What we want is the biaxial strain in the (100) plane at which Sr2HfTiO6 (Amm2) has a volume per atom of 13.741 Å³, give or take 0.060 Å³. To find it, we run MACE-MPA-0 calculations in MACE. Before guessing, remember that the setting can only be -3, -1.5, 0, +1.5 and +3 %, because those are the runs we are able to do.

Our first run is at 0 %, and it returns 13.438 Å³. Here is the reasoning. The value is too low, and stretching a crystal usually gives it more volume. Following that, we pick +1.5 % and get 13.723 Å³. Here the result is inside the tolerance, and the search is done after two runs.